# Search for a given net spin moment per atom among films with (010) faces

Which of 12 films with (010) faces has a net spin moment per atom of 2.22 μB, within a tolerance of 0.08 μB? To answer this, the net spin moment per atom is computed for each candidate in turn with PBEsol in SIESTA. The crystal structures used in these calculations had previously been relaxed with PBE.

The table below lists the density of states near the Fermi level of every candidate, taken from earlier calculations.

```
candidate       crystal structure    film  DOS within 0.2 eV of the Fermi level (states/eV per atom)
CoNiCu(010)                  Imm2   7.2 Å                                                      1.280
TiVO4(010)                   Cmmm  13.1 Å                                                      0.381
TiV3O8(010)                  Immm   9.7 Å                                                      0.294
FeCo(010)                  P2_1/m  16.0 Å                                                      0.921
FeCoB2(010)                Pmc2_1  11.8 Å                                                      0.738
ZrTiCrN3(010)                Imm2   8.8 Å                                                      0.325
MnFeCo2(010)                 Immm   6.1 Å                                                      1.043
Fe4Ni(010)                   Fmmm   6.0 Å                                                      0.969
CrNiTe2(010)                 Imm2   5.7 Å                                                      0.847
Fe3CoNi2(010)                C2/m   3.6 Å                                                      1.393
Na2CoRuO4(010)               C2/m   7.6 Å                                                      0.505
VNi2(010)                    Immm   3.6 Å                                                      1.544
```

Prior results for films with (010) faces suggest that the net spin moment per atom is mostly larger where the density of states near the Fermi level is higher, and the search makes use of this relation.

1. The initial candidate, Fe4Ni(010), gives a value of 2.33 μB.
2. The value lies above the target. The next candidate is therefore FeCo(010), with a lower density of states near the Fermi level of 0.921 states/eV per atom, and its calculation yields 2.23 μB.

The value lies within the tolerance of the target, and the crystal sought has been identified after two runs.